We search for the biaxial strain in the (001) plane that brings the density of Al2AsP (P-4m2) to 2.958 g/cm³ within 0.005 g/cm³, using PBE in CP2K 2026.2. The available runs cover -1, 0, +1 and +2 % and no settings in between.

At 0 %, the first run yields 2.990 g/cm³. The current result is too high, and stretching a crystal usually lowers its density. The search therefore tries +2 % next and obtains 2.929 g/cm³. A linear estimate from the last two results points to roughly +1.0 %, so the next run goes to +1 %, the closest available setting, and returns 2.959 g/cm³. This is close enough to 2.958 g/cm³ to meet the tolerance, so no further runs follow.